A crystal with a given Debye temperature among crystals that contain aluminium

Search over 8 crystals that contain aluminium for a Debye temperature of 525.4 K within 8.0 K. Method: PBE in VASP, one candidate per run.

Each candidate's mean nearest-neighbour distance, taken from earlier calculations, is listed below.

```
candidate,mean nearest-neighbour distance (Å)
Al3InSbAs2P (Pmm2),2.4785
AlGaPN (P222_1),2.0846
AlCo (CsCl type),2.4696
TiAl2PbO6 (P4/mmm),1.9868
Al2PN (R-3m),2.2347
TaAlRu2 (P4/mmm),2.6710
Al3Ni (Cu3Au type),2.7187
Al2PN (Pmc2_1),2.0381
```

Guide: for crystals that contain aluminium, earlier results show a lower Debye temperature mostly where the mean nearest-neighbour distance is larger. Start with AlGaPN: 546.8 K. Too high, hence Al2PN (R-3m), with mean nearest-neighbour distance 2.2347 Å, which is larger. It gives 524.5 K. This matches 525.4 K within the tolerance, so this crystal is the one looked for.